# Screening crystals that contain tellurium for a target mean nearest-neighbour distance

The goal was to identify which of 10 crystals that contain tellurium has a mean nearest-neighbour distance of 3.11 Å to within 0.03 Å. For this purpose, the mean nearest-neighbour distance was calculated with PBE in GPAW, one candidate after another.

As a guide to the search, the table below lists the mean atomic mass of each candidate, which is already known.

| candidate | structure | mean atomic mass (u) |
|---|---|---|
| GeTe4C | Cc | 99.2 |
| KTiTeO | Pmm2 | 57.6 |
| HgSnPb4Te6 | P-3m1 | 159.5 |
| Sn4Te2SeS | P2/m | 105.1 |
| GeSn2Te2Se | P-3m1 | 107.4 |
| HgSnTeSe | Ima2 | 131.5 |
| GeSn2Te3 | P-3m1 | 115.5 |
| HfGeTe4 | Cmc2_1 | 126.9 |
| GaTlTeS | Pm | 108.4 |
| GeTe | Pnma | 100.1 |

For crystals that contain tellurium, a higher mean atomic mass has mostly been found alongside a larger mean nearest-neighbour distance in earlier results, which informed the order in which candidates were examined.

We began with KTiTeO, for which the calculation yields 2.35 Å.

The value falls short of the target, and we therefore selected GeSn2Te3, whose mean atomic mass of 115.5 u is higher. Its calculation gives 3.11 Å.

The crystal thus meets the target of 3.11 Å within the tolerance and is the one the search was aimed at.